**Finding a crystal with a target maximum zone-centre phonon frequency without LO shift among crystals of four elements**

Among 12 crystals of four elements, we look for a maximum zone-centre phonon frequency without LO shift of 281.7 cm⁻¹ within 30.0 cm⁻¹, calculating one candidate after another with r2SCAN+D4 in the unnamed plane-wave code.

Below is the mean nearest-neighbour distance of each candidate, as obtained in earlier calculations.

| candidate | structure | mean nearest-neighbour distance (Å) |
|---|---|---|
| CuBC4N4 | P-43m | 1.2713 |
| Al4GaAsP4 | R3m | 2.3689 |
| AgBiSbI | R3m | 2.9585 |
| Al4Te2SeS | P3m1 | 2.5178 |
| AlIn3BiAs3 | Amm2 | 2.6175 |
| MgAlGaSe4 | I-4 | 2.4224 |
| AlAgSiS4 | I-4 | 2.2068 |
| Ga3InTeSe3 | P3m1 | 2.5303 |
| Bi2SBr2O | P-4m2 | 2.8041 |
| AgBiAsI | R3m | 2.8865 |
| KMg2InS4 | I-42m | 2.5313 |
| Zn2GaPN4 | I-4 | 1.7808 |

Candidates are chosen using a trend seen in earlier results for crystals of four elements. Those with a larger mean nearest-neighbour distance mostly show a lower maximum zone-centre phonon frequency without LO shift.

First, Al4GaAsP4: the result is 481.9 cm⁻¹.

Too high. The next choice is KMg2InS4, whose mean nearest-neighbour distance of 2.5313 Å is larger, and its result is 340.3 cm⁻¹.

Linear estimate from the last two results: a mean nearest-neighbour distance of about 2.5985 Å. The nearest remaining candidate, AlIn3BiAs3 at 2.6175 Å, gives 301.0 cm⁻¹.

The result is close enough to 281.7 cm⁻¹, and this crystal completes the search.